# Search among crystals of space group C2/m for a given shear modulus

The task is to find, among 12 crystals of space group C2/m, one whose shear modulus is 52.03 GPa within 5.00 GPa. Calculations use PBEsol in the unnamed code, one crystal at a time.

Known volume per atom of the candidates, from earlier calculations, is listed below.

| candidate | volume per atom (Å³) |
|---|---|
| Ba2Sn3O8 | 16.1 |
| Mg2TiGeO6 | 9.4 |
| Y3Sc2InN6 | 13.0 |
| Sc6As2S | 19.7 |
| In2ICl | 31.5 |
| ScInCu2O4 | 13.1 |
| La2SeNF | 21.4 |
| InCu7O4 | 13.9 |
| Si3Sn | 23.1 |
| Ti7NbN8 | 9.4 |
| Y3Sc2AlN6 | 12.4 |
| Rb5KF6 | 21.5 |

Earlier results for crystals of space group C2/m show that those with a larger volume per atom mostly have a lower shear modulus. This guides the choice here.

First: In2ICl, with a shear modulus of 8.43 GPa.

To bring the value up, Si3Sn follows, whose volume per atom of 23.1 Å³ is smaller. Result: 47.58 GPa.

This crystal is the one looked for, found after two runs.